This page records a search for the biaxial strain in the (0001) plane that brings the density of states near the Fermi level of ReMoSeS3 (P3m1) to 0.375 states/eV per atom (tolerance 0.020 states/eV per atom), using PBE+D3(BJ) as implemented in VASP. Runs can be carried out at -1.5, 0, +1.5 and +3 % and at no other settings.

The first run, at 0 %, gives 0.407 states/eV per atom. The value is too high. To establish which way to move, a further run is made at +3 %, with the result 0.588 states/eV per atom. Since the last change was in the wrong direction, -1.5 % is tried instead and yields 0.330 states/eV per atom. Between the adjacent settings -1.5 % and 0 %, the results bracket the target of 0.375 states/eV per atom, yet both lie outside the tolerance. The best available choice is therefore 0 %, which gives 0.407 states/eV per atom. By linear interpolation, the target corresponds to about -0.6 %.

The runs described above are listed below in the order in which they were carried out.

```
strain (%)  DOS within 0.2 eV of the Fermi level (states/eV per atom)
0                                                               0.407
3                                                               0.588
-1.5                                                            0.330
```